# Picking a crystal by mean nearest-neighbour distance from among crystals of three elements

Let's find a crystal among 8 crystals of three elements whose mean nearest-neighbour distance is 2.5236 Å, within 0.0300 Å. We run SevenNet with SevenNet-l3i5 on one candidate at a time. The mean atomic mass is known for each crystal on the list:

```
candidate         structure  mean atomic mass (u)
Si2GeC3                P3m1                  27.5
LaFeSe3    cubic perovskite                  86.3
HfTi3O8                P3m1                  37.5
CoNiSi4                R-3m                  38.3
Na4H3F               P4/mmm                  14.2
TiAl2Ni                P3m1                  40.1
PbTiO3                 I4/m                  60.6
Si5GeSn2                 Pm                  56.3
```

Earlier results for crystals of three elements show that those with a higher mean atomic mass mostly have a larger mean nearest-neighbour distance, and we use this to guide the choice. The first candidate is Si2GeC3, which gives 1.8002 Å. With the value below the target, PbTiO3 is tried next for its higher mean atomic mass of 60.6 u. The result is 1.9349 Å. As the result falls short of the target, LaFeSe3, with a higher mean atomic mass of 86.3 u, is calculated next and gives 2.5967 Å. Here is where the search stops. The rule that guided us, together with everything computed so far, puts the mean atomic mass we need somewhere between 60.6 u and 86.3 u, and none of the remaining candidates lies in that range. The nearest result came from LaFeSe3, with 2.5967 Å, compared with the target of 2.5236 Å.